Which of 11 films with (001) faces that contain silicon has a work function of 4.35 eV, within 0.04 eV? We calculated the work function for one candidate at a time with PBEsol in Quantum ESPRESSO. For each candidate, the mean nearest-neighbour distance from earlier calculations is as follows:

| candidate | crystal structure | film | mean nearest-neighbour distance (Å) |
|---|---|---|---|
| NbSi2(001) | I4/mmm | 16.4 Å | 2.59 |
| Ru2Si(001) | Pnma | 14.8 Å | 2.42 |
| HfMoSi(001) | Pnma | 4.1 Å | 2.57 |
| PdSi(001) | Pnma | 6.1 Å | 2.41 |
| HfSi2(001) | Cmcm | 7.3 Å | 2.51 |
| Nb3Al4W3Si8(001) | – | 12 Å, Al at the surface | 2.62 |
| TiNi2Si3(001) | – | 8 Å, Ti at the surface | 2.32 |
| Ru2SiGe(001) | P2_1 | 4.8 Å | 2.42 |
| Fe2SiGe(001) | P2_1 | 4.5 Å | 2.30 |
| SiP2(001) | Pa-3 | 11.4 Å | 2.22 |
| Ca3Sc2Si5(001) | – | 10 Å, Sc at the surface | 2.68 |

Among earlier results for films with (001) faces that contain silicon, those with a larger mean nearest-neighbour distance mostly have a smaller work function, which guides the choice here.

1. The first candidate is PdSi(001), with a work function of 4.59 eV.
2. The result is above the target, so we moved to HfSi2(001), whose mean nearest-neighbour distance is larger at 2.51 Å. It gives 4.35 eV.

This is the crystal sought, so the search ends here.